The question is which of 16 crystals of three elements has a refractive index of 2.227, within 0.060. The refractive index is calculated for one candidate at a time with r2SCAN+D4 in the unnamed plane-wave code.

Values of the band gap from earlier calculations are available for all candidates and are collected below.

<table>
<tr><th>candidate</th><th>band gap (eV)</th></tr>
<tr><td>MgBe2As2 (P-3m1)</td><td>0.85</td></tr>
<tr><td>CaMg5N4 (C2)</td><td>1.68</td></tr>
<tr><td>Ca2MgO3 (P-3m1)</td><td>4.59</td></tr>
<tr><td>Ca2ZnO3 (P-3m1)</td><td>3.81</td></tr>
<tr><td>Mg6SeS5 (P-62m)</td><td>3.89</td></tr>
<tr><td>KClO3 (P2_1/m)</td><td>5.92</td></tr>
<tr><td>Al2TeS2 (I4_1md)</td><td>3.11</td></tr>
<tr><td>K4Br3Cl (Im-3m)</td><td>5.01</td></tr>
<tr><td>CdZnS2 (P-4m2)</td><td>1.96</td></tr>
<tr><td>Ca2SiO4 (I4/mmm)</td><td>4.92</td></tr>
<tr><td>Ca2CdO3 (P-3m1)</td><td>3.05</td></tr>
<tr><td>Ca2MgN2 (Cc)</td><td>1.41</td></tr>
<tr><td>NaLi3F4 (Pm-3m)</td><td>9.00</td></tr>
<tr><td>AlGaTe5 (I-4)</td><td>1.48</td></tr>
<tr><td>AlAuS2 (P6_3/mmc)</td><td>1.93</td></tr>
<tr><td>BaSrO4 (Cmmm)</td><td>3.07</td></tr>
</table>

For crystals of three elements, the refractive index is mostly lower where the band gap is larger, according to earlier results. This relation informs the selection.

For Ca2MgO3, the first candidate, the result is 1.858.

The result lies below the target. Moving to a smaller band gap, the next candidate is Al2TeS2 (3.11 eV), which gives 2.273.

This satisfies the tolerance, so the crystal is the one sought. The search required two runs in total.